Using the unnamed code with HSE03, we search for the share of Ag replaced by In at which the mean nearest-neighbour distance of Ag (hcp) equals 3.2697 Å to within 0.0200 Å. Keep in mind that runs are possible at 0, 37.5, 50, 87.5 and 100 % and at no other settings.

Our starting point is 37.5 %. There the result is 2.9489 Å. We are too low so far, but one point alone does not show the direction. A run at 0 % gives 2.9291 Å. Since the last change went in the wrong direction, we turn to 50 %, on the opposite side. The result is 2.9869 Å. Since the last step went the right way without going far enough, we take 87.5 %, further along. It yields 3.2717 Å. That lies close enough to the target of 3.2697 Å, and the search is complete after four runs. Between the runs, a value of exactly 3.2697 Å would be expected at roughly 87.2 %.

To close, the runs are set out below in the sequence in which they were done.

| share replaced (%) | mean nearest-neighbour distance (Å) |
|---|---|
| 37.5 | 2.9489 |
| 0 | 2.9291 |
| 50 | 2.9869 |
| 87.5 | 3.2717 |